The transverse strain of AlGa3In2N6 (P31m) depends on the strain along [1-100] under uniaxial stress. We look for the strain along [1-100] under uniaxial stress that gives -0.60 %, within 0.08 %. For this we run PBEsol calculations in the unnamed plane-wave code. Settings in between cannot be run. The allowed settings are -3, -1.5, +1.5 and +3 %.

A first run at -3 % gives 0.79 %. The result so far is too high. We know that a crystal that is stretched in one direction usually shrinks across it. So the next run uses +1.5 %. It gives -0.40 %. The last step went the right way but not far enough. So we go further, to +3 %. It gives -0.82 %. The settings +1.5 % and +3 % are neighbours. The target of -0.60 % lies between their results. Neither result is within the tolerance. The closer one is +1.5 %, with -0.40 %. A straight line between the two results reaches -0.60 % at about +2.2 %.